### Selecting from crystals that contain indium by Fermi velocity

The question is which of 11 crystals that contain indium reaches a Fermi velocity of 2.927 ×10⁵ m/s, with a tolerance of 0.400 ×10⁵ m/s. LDA calculations in FLEUR test one candidate at a time. Before these calculations, all structures had been relaxed with r2SCAN. The mean atomic mass of each candidate is already known:

| candidate | mean atomic mass (u) |
|---|---|
| InAg2Au (P4/mmm) | 131.9 |
| In2TeS (R-3m) | 97.3 |
| La2InSi (Amm2) | 105.2 |
| InAlSb2 (C222) | 96.3 |
| Cr2In (I4/mmm) | 72.9 |
| InNi2Cu (I4/mmm) | 73.9 |
| InAu (P4/mmm) | 155.9 |
| InCu2Au (P4/mmm) | 109.7 |
| La2GaIn (P4/mmm) | 115.6 |
| InCd2N (R-3m) | 88.4 |
| GaInSbP (P3m1) | 84.3 |

Earlier results for crystals that contain indium show that those with a higher mean atomic mass mostly have a higher Fermi velocity, and this guides the choice.

The first calculation, for In2TeS, gives 7.085 ×10⁵ m/s. That lies above the target. Choosing a lower mean atomic mass leads to Cr2In, at 72.9 u, which gives 2.832 ×10⁵ m/s. This crystal meets the target within the tolerance, which ends the search.